We look for the strain along [001] under uniaxial stress that gives ScTaSi2O8 (I-4m2) a band gap of 3.621 eV, to within 0.007 eV. Each run is a PBE calculation in CP2K 2026.2. Only a limited set of settings is available. It consists of -2, -1, 0, +1 and +2 %.

Run one is at 0 %. It yields 3.568 eV. That is too low. One run does not show which way to go. So a second run follows at -1 %. It gives 3.597 eV.

The linear estimate from the last two runs is -1.8 %. Nearest to that is -2 %, which gives 3.620 eV. It meets the tolerance. In total the search took three runs.